This entry tracks a search over strain along [010] under uniaxial stress for Al2Ga2AsP3 (Fmm2). The target is a volume per atom of 20.650 Å³ within 0.020 Å³, and each run uses PBE+D4 in VASP 6.6.1. Runs can be done at -1, 0, +1 and +2 % only.

A first run is made at +2 % and gives 20.958 Å³. Because stretching a crystal usually gives it more volume, a value that is too high means stepping toward 0 %. Result: 20.754 Å³.

Fitting a straight line to the last pair of runs points to about −1.0 %. At −1 %, the nearest setting on offer, the result is 20.648 Å³. That is within tolerance, so the search stops here.